# Screening films with (11-20) faces for a given ionisation energy

We now ask which of 15 films with (11-20) faces has an ionisation energy of 3.97 eV, within 0.09 eV. The ionisation energy is calculated with PBEsol in SIESTA, one candidate at a time. We take the crystal structures as relaxed earlier with r2SCAN.

The following table gives the band gap for each candidate, as obtained in earlier calculations.

| candidate | crystal structure | film | band gap (eV) |
|---|---|---|---|
| CaCuP(11-20) | P6_3/mmc | 6.0 Å | 0.5 |
| AlBSbN(11-20) | P3m1 | 3.4 Å | 1.7 |
| BaMgC2O6(11-20) | R-3m | 10.1 Å | 3.8 |
| NaS(11-20) | P6_3/mmc | 8.9 Å | 1.4 |
| MgPbSeS(11-20) | P-6m2 | 9.9 Å | 1.1 |
| MgZn4SeS4(11-20) | R3m | 3.9 Å | 3.2 |
| InAlN2(11-20) | R3m | 9.9 Å | 0.9 |
| Al2SbP(11-20) | P3m1 | 6.1 Å | 0.6 |
| CsLuS2(11-20) | R-3m | 7.9 Å | 2.4 |
| BaHfAs2(11-20) | R-3m | 8.0 Å | 0.3 |
| Al3GaBiAs3(11-20) | R3m | 10.3 Å | 0.4 |
| SiC(11-20) | wurtzite | 7.7 Å, H-capped | 2.9 |
| Si2Ge3Sn(11-20) | P3m1 | 8.1 Å, H-capped | 1.2 |
| SrAlSnH(11-20) | P3m1 | 8.9 Å | 0.4 |
| ScInO3(11-20) | P3m1 | 11.8 Å | 2.1 |

The choice is guided by what earlier results show for films with (11-20) faces. Within this group, a larger band gap mostly comes with a higher ionisation energy.

We start the search with SrAlSnH(11-20) and obtain 3.71 eV.

Since the value is too low, the next candidate should have a larger band gap. We take InAlN2(11-20), with 0.9 eV, which gives 5.09 eV.

A linear estimate gives a band gap of about 0.5 eV. Among the remaining candidates, CaCuP(11-20) comes closest at 0.5 eV. It gives 3.92 eV.

This crystal is the one we were looking for, so the search ends here.